Which biaxial strain in the (001) plane gives RbZn4As3 (P4/mmm) the wanted in-plane stress

The in-plane stress of RbZn4As3 (P4/mmm) was to be brought to -0.956 GPa, within 0.100 GPa, by choosing the biaxial strain in the (001) plane. Each run used PET-OMat-S in UPET 0.3.1. Runs were possible only at -1.5, -0.75, +0.75 and +1.5 %.

The search started at +0.75 %, which gave 0.578 GPa.

The value so far was too high. Since more stretching needs more tensile stress, the next run used -0.75 %, which gave -0.535 GPa.

A linear estimate from the last two runs put the target near -1.32 %. The run at -1.5 %, the closest setting available, gave -0.980 GPa.

The tolerance was met at this point, and the search for -0.956 GPa was complete.